# Identifying a crystal with a prescribed net spin moment per atom among crystals that contain terbium

We searched among 13 crystals that contain terbium for one with a net spin moment per atom of 1.218 μB, within 0.060 μB, calculating the net spin moment per atom with PBEsol in VASP 6.6.1 for one candidate at a time. The candidates and their density of states near the Fermi level, taken from earlier calculations, are summarised in the following table.

\begin{tabular}{lrr}
\hline
candidate & structure & DOS within 0.2 eV of the Fermi level (states/eV per atom) \\
\hline
TbS & rock salt & 4.39 \\
TbLuTe2 & R-3m & 2.16 \\
TbZn2In & Heusler & 1.98 \\
TbCoAgB2 & I-4m2 & 1.50 \\
TbAs & rock salt & 3.03 \\
TbH2 & fluorite & 3.27 \\
LiTbPb & half-Heusler & 3.79 \\
TbSnAs & P-6m2 & 3.00 \\
TbSe & rock salt & 3.88 \\
TbTe2 & P4/nmm & 2.67 \\
TbInAs & P-6m2 & 3.05 \\
TbInAu2 & Heusler & 2.10 \\
TbLuMn4 & F-43m & 2.03 \\
\hline
\end{tabular}

Among crystals that contain terbium, earlier results indicate that a higher density of states near the Fermi level is mostly accompanied by a larger net spin moment per atom. This relation was used to select the next candidate.

The first candidate, TbS, gives a net spin moment per atom of 2.803 μB. This is above the target, so we turned to a crystal with a lower density of states near the Fermi level, namely TbLuTe2 (2.16 states/eV per atom), which gives 1.391 μB. A straight line through the last two results puts the target at a density of states near the Fermi level of about 1.89 states/eV per atom. Of those left, TbZn2In comes nearest (1.98 states/eV per atom), and it gives 1.430 μB. Against the rule of thumb, TbZn2In yields a value further from the target, so the density of states near the Fermi level alone cannot account for the trend. We continued with the candidates still left. As the value lies above the target, the search continued with TbCoAgB2, which has a lower density of states near the Fermi level of 1.50 states/eV per atom and gives 1.230 μB. The crystal thus meets the target of 1.218 μB within the tolerance and is the one the search was aimed at.